Which of 11 crystals of space group R3 has an effective hole mass of 1.55 mₑ, within 0.06 mₑ? To answer this, the effective hole mass was calculated one candidate at a time using PBEsol in GPAW 26.7.0.

From earlier calculations, the band gap is available for every candidate, as shown in the following table.

```json
[
  {"candidate": "MgZn4CdO6", "band gap (eV)": 0.83},
  {"candidate": "Mg2TiGeO6", "band gap (eV)": 3.28},
  {"candidate": "Sc2AlInS6", "band gap (eV)": 1.32},
  {"candidate": "Lu2YScO6", "band gap (eV)": 4.09},
  {"candidate": "AlGa2InO6", "band gap (eV)": 2.57},
  {"candidate": "Al2GaInO6", "band gap (eV)": 3.10},
  {"candidate": "Sc2AlInO6", "band gap (eV)": 3.53},
  {"candidate": "Cu6Hg3As4S12", "band gap (eV)": 0.38},
  {"candidate": "Sc2AlInSe6", "band gap (eV)": 0.69},
  {"candidate": "Sc2AlGaSe6", "band gap (eV)": 0.44},
  {"candidate": "ZnSnBi2O6", "band gap (eV)": 3.00}
]
```

Previous results for crystals of space group R3 reveal a tendency for a larger band gap to accompany a larger effective hole mass, and the candidates were chosen with this in mind. The first calculation was done for Sc2AlInSe6, and the result is 0.74 mₑ. The value is below the target, so the search moves to a candidate with a larger band gap. This is ZnSnBi2O6, whose band gap is 3.00 eV, and it gives 2.01 mₑ. The last two results give a straight line that reaches the target at a band gap of roughly 2.16 eV, and AlGa2InO6, whose band gap of 2.57 eV is nearest among those left, gives 1.59 mₑ. As this falls within the allowed deviation from 1.55 mₑ, this crystal is the one that was sought, and the search stopped here.